Finding the strain along [11-20] under uniaxial stress at which WMoS4 (P-6m2) reaches a given maximum zone-centre phonon frequency without LO shift

The aim was to find the strain along [11-20] under uniaxial stress at which the maximum zone-centre phonon frequency without LO shift of WMoS4 (P-6m2) reached 462 cm⁻¹, within 1 cm⁻¹. Calculations with PET-OMAD-S+D3(BJ) in UPET were used to answer this. Calculations could be carried out only at -2, -1, 0, +1 and +2 %.

The search began at 0 %, which gave 468 cm⁻¹.
The result was too high. With only one point, the direction was unknown, so -2 % was tried next, and it gave 474 cm⁻¹.
A straight line through the last two runs reached the target at about +2.0 %. The nearest setting available was +2 %, which gave 462 cm⁻¹.
With the result within the tolerance around the target of 462 cm⁻¹, the search was complete after three runs.